Matching a required mean nearest-neighbour distance within crystals that contain palladium

For 10 crystals that contain palladium, the mean nearest-neighbour distance is computed one by one with AM05 using VASP, until a value of 1.909 Å within 0.008 Å is found. The following table gives the mean atomic mass, already known, for every candidate.

```
candidate,structure,mean atomic mass (u)
LiPd2Si,Heusler,62.0
Mn2Pd5Pt,P4/mmm,104.6
TiPdGe2,Pmn2_1,74.9
CoPdO2,R-3m,49.3
TiPdGe,P4/nmm,75.6
MnPd,P4/mmm,80.7
Ga2PdPt,P4/mmm,110.2
Cu7Pd,Fm-3m,68.9
AlPd7,Fm-3m,96.5
Pd2Ge,P-62m,95.2
```

For crystals that contain palladium, a larger mean nearest-neighbour distance has mostly been found together with a higher mean atomic mass in earlier results, and candidates are chosen on this basis. The search is begun with Ga2PdPt, for which 2.659 Å is obtained. As the value lies above the target, CoPdO2 is selected, having a lower mean atomic mass of 49.3 u. It gives 1.908 Å. The crystal looked for is thus identified, its result matching the target of 1.909 Å.